Among 8 crystals of space group P-3m1, one with a formation energy of -1.995 eV/atom (tolerance 0.050 eV/atom) is sought. Candidates are calculated one by one using PET-MAD-S 1.6 in UPET.

For guidance, the mean atomic mass of each candidate is known and tabulated here.

| candidate | mean atomic mass (u) |
|---|---|
| Zr2SN2 | 49 |
| Mg2CdBi2 | 116 |
| La3ScIn2 | 115 |
| KAgBr2 | 77 |
| Hf3TiAl2C2 | 83 |
| CuAuGe2 | 101 |
| HfNbAlC | 78 |
| NbWMo | 124 |

Guiding rule, from earlier results for crystals of space group P-3m1: the mean atomic mass and the formation energy mostly rise together, so a higher mean atomic mass points to a higher formation energy.

Run 1: Mg2CdBi2, -0.160 eV/atom. Above target. The next candidate, Zr2SN2, has a lower mean atomic mass of 49 u and returns -2.022 eV/atom. The search ends here with this crystal. Total: two runs.